The goal is a density of 4.45 g/cm³ for Sc2AlN3 (Immm), within 0.02 g/cm³. We change the biaxial strain in the (001) plane and calculate the density with PBEsol, using VASP. Pick the setting from this list: -3, -1.5, 0, +1.5 and +3 %. Other values cannot be run.

We start at 0 %. The result is 4.26 g/cm³. With -1.5 % we get 4.36 g/cm³. We chose this setting because the last value was too low and stretching a crystal usually lowers its density. From the last two runs, a straight line points to about -2.8 %. We use -3 %, the nearest available setting. The result is 4.46 g/cm³. That meets the target of 4.45 g/cm³. No more runs are needed.